The goal is the strain along [001] under uniaxial stress at which Ge2N2O (Cmc2_1) has a minimum direct gap of 2.83 eV, to within 0.01 eV. Each run uses PBE+D3 in CP2K. The structures were relaxed beforehand with PBE. The available settings are -1.2, 0, +1.2 and +2.4 %. No others can be computed.

At 0 %, the result is 2.77 eV. That is too low. One run does not show which way to go, so we try +1.2 %. This gives 2.69 eV. A straight line through the last two runs reaches the target near -0.9 %. The nearest available setting is -1.2 %, which gives 2.83 eV. This meets the target, 2.83 eV, within the tolerance. The search took three runs.

All runs described above appear below, in order.

| strain (%) | minimum direct gap (eV) |
|---|---|
| 0 | 2.77 |
| 1.2 | 2.69 |
| -1.2 | 2.83 |